Here we look for a crystal with a minimum direct gap of 1.72 eV, within 0.10 eV, among 13 crystals that contain zinc. One candidate at a time is calculated with r2SCAN using VASP. Earlier calculations give the formation energy of each candidate, listed in the table below.

```
candidate,formation energy (eV/atom)
Zn3Cd3TeS5 (P3m1),-0.78
Mg2ZnCdO4 (P4/mmm),-2.09
Mg2Zn2Se3S (Pm),-1.19
ZnSiN2 (Pna2_1),-1.01
Zn3Se2S (I-4m2),-0.88
MgZnS2 (Cm),-1.31
LiZnAs (half-Heusler),-0.64
Zn2CdHgTe4 (Cm),-0.45
Zn2CdSnTe2Se2 (Cmm2),-0.47
MgZnCd2O4 (Cmc2_1),-1.73
CaZn6CdS8 (P-42m),-1.06
ZnAlAsSe (R3m),-0.74
MgZn4O5 (P6_3mc),-1.92
```

What do earlier results for crystals that contain zinc tell us? Mostly, a higher formation energy goes together with a smaller minimum direct gap, and we will let this guide the choice. As a first try, Zn2CdHgTe4 gives 0.81 eV. Because the result is too low, we choose ZnSiN2, whose formation energy of −1.01 eV/atom is lower. Its result is 4.19 eV. From the last two results, a linear estimate points to a formation energy of roughly −0.60 eV/atom. We try LiZnAs, whose formation energy of −0.64 eV/atom is nearest, and obtain 1.23 eV. A straight line through the last two results puts the target at a formation energy of about −0.70 eV/atom. Among the crystals left, ZnAlAsSe comes nearest (−0.74 eV/atom), and it gives 2.00 eV. After four runs, it is time to take stock. The rule behind the search, together with the results we have, places the wanted formation energy between −0.74 eV/atom and −0.64 eV/atom. No candidate that is still untried lies in that range. Of everything computed, ZnAlAsSe came nearest, at 2.00 eV.